We need the share of C replaced by Si that brings the mean nearest-neighbour distance of C (diamond) to 1.92 Å, within 0.04 Å. Runs are made with PET-OMat-S in UPET. Results can be obtained only for 0, 25, 50, 87.5 and 100 %.

The first run is at 25 %. It gives 1.70 Å. Below target. We try 50 % to learn which way to move. It gives 1.90 Å. This is within the tolerance. The search ends after two runs.